Calculations with PET-OMAD-S in UPET 0.3.1 were used to find the pressure that brings the mean nearest-neighbour distance of VMoN2 (P4/mmm) to 2.0639 Å within 0.0020 Å. Within this data set, the setting takes the values 0, 5, 10, 15 and 20 GPa only.

The first run, at 20 GPa, gives 2.0549 Å.

The result is too low. The side of the next step is fixed by the fact that pressure usually brings the atoms closer together, and the run at 10 GPa gave 2.0746 Å.

A straight line through the last two runs reaches the target at about 15.4 GPa. The nearest available setting is 15 GPa, which gives 2.0643 Å.

This is within the tolerance, and the search ends after three runs.